The band gap of crystals that contain gallium and the search for a target value

This search looked for a crystal among 10 crystals that contain gallium with a band gap of 0.683 eV, within 0.030 eV. The band gap was computed one candidate at a time, with PBEsol in Quantum ESPRESSO.

Before the search began, the mean atomic mass of each candidate was known. It is given below.

| candidate | structure | mean atomic mass (u) |
|---|---|---|
| Al3Ga5In2N10 | Pm | 39.96 |
| ZnGa2GeO6 | I4/m | 37.34 |
| Ga2BP3 | Imm2 | 40.53 |
| Ga4N | Pm-3m | 58.58 |
| GaIn2N3 | Cmcm | 56.90 |
| AlGaB2N4 | R3m | 21.79 |
| ScGa2InSe6 | R3 | 77.30 |
| GaB3P2N2 | P3m1 | 24.01 |
| Ga2SbAs | P3m1 | 84.03 |
| Al2Ga2SbAs2P | Ama2 | 62.00 |

Earlier results showed a trend for crystals that contain gallium: those with a higher mean atomic mass mostly had a smaller band gap. This guided which candidate was tried.

The first candidate was AlGaB2N4, with a calculated band gap of 2.601 eV. To bring the value down, a candidate with a higher mean atomic mass was needed. The choice was ScGa2InSe6, at 77.30 u, and its result was 0.528 eV. The value was too low. The next candidate therefore had a lower mean atomic mass: Al2Ga2SbAs2P, with 62.00 u, which gave 0.662 eV. This identified the crystal that had been sought, so no more candidates were checked.